Target: a mean nearest-neighbour distance of 2.0822 Å ± 0.0007 Å for SrTiSnPbO6 (I-4). Setting varied: biaxial strain in the (100) plane. Method: LDA, run in VASP. Runs are possible only at the following settings: -1.5, -0.75, 0, +0.75 and +1.5 %.

The search starts at 0 %, which gives 2.0796 Å.

+1.5 % is chosen next, because the value is too low and stretching a crystal usually moves its atoms apart. It gives 2.0841 Å.

The last two runs give a linear estimate of about +0.87 %. At +0.75 %, the nearest available setting, the result is 2.0824 Å.

This meets the target: +0.75 % gives 2.0824 Å, after three runs.